Screening crystals of space group Pmm2 that contain silver for a given minimum optical phonon frequency

This section identifies which of 8 crystals of space group Pmm2 that contain silver reaches a minimum optical phonon frequency of 84 cm⁻¹ to within 1 cm⁻¹. Each candidate is calculated in turn with EAM in LAMMPS 22 Jul 2025. The mean nearest-neighbour distance of each candidate is known from earlier calculations and is listed below.

```
candidate    mean nearest-neighbour distance (Å)
Ag7Pd                                     2.8344
AgAuPd2                                   2.7911
AgAuPt2                                   2.7545
Ag7Au                                     2.8599
Fe5Ni4AgPt2                               2.5239
CoAgAu2                                   2.7547
CoCuAg2                                   2.6792
NiCu5AgPt                                 2.5427
```

Earlier results for crystals of space group Pmm2 that contain silver link a larger mean nearest-neighbour distance to a lower minimum optical phonon frequency in most cases, and the candidates are chosen accordingly.

AgAuPd2 is calculated first and gives a minimum optical phonon frequency of 67 cm⁻¹.

Being below the target, the result calls for a smaller mean nearest-neighbour distance. The next candidate, AgAuPt2 at 2.7545 Å, gives 58 cm⁻¹.

The result for AgAuPt2 moved away from the target, against the rule of thumb, so the mean nearest-neighbour distance is not the only factor. The search continues. To raise the result, we select NiCu5AgPt, with a smaller mean nearest-neighbour distance of 2.5427 Å. Its value is 90 cm⁻¹.

Being above the target, the result calls for a larger mean nearest-neighbour distance. The next candidate, CoCuAg2 at 2.6792 Å, gives 84 cm⁻¹.

This matches the target of 84 cm⁻¹, so the search ends with this crystal.